In this section I look for the strain along [100] under uniaxial stress that brings the maximum zone-centre phonon frequency without LO shift of CoB (Cmcm) to 700.4 cm⁻¹, within 2.0 cm⁻¹, with calculations done in UPET 0.3.1 at the PET-OMat-S level. Only the settings -1.2, 0, +1.2 and +2.4 % were available for the runs.

I started with a run at -1.2 %, which gives 668.2 cm⁻¹. A value below the target was obtained in the first run, which used a setting at one end of the range. The search is therefore continued on the one remaining side, with +1.2 %. The result is 689.7 cm⁻¹. Drawing a straight line through the last two results, the target would be reached at about +2.4 %. The closest setting available is +2.4 %, and it gives 700.4 cm⁻¹. This meets the target of 700.4 cm⁻¹ within the tolerance, which brought the search to an end.